### Determination of the biaxial strain in its plane that yields a target minimum direct gap in ZrHfSe2S2 (single layer)

We determine the biaxial strain in its plane at which the minimum direct gap of ZrHfSe2S2 (single layer) reaches 1.073 eV to within 0.020 eV, using PBE calculations performed with GPAW. The available runs are restricted to settings of 0, +1, +2 and +3 %.

We begin at 0 %, which gives 0.752 eV. A result that is too low at the outermost setting leaves only one direction open. The subsequent run therefore used +2 %, for which the value was 0.973 eV.

The straight line through the preceding two runs meets the target at roughly +2.9 %. At the nearest available setting, +3 %, the result is 1.071 eV. The result agrees with the target of 1.073 eV within the tolerance, which concludes the search.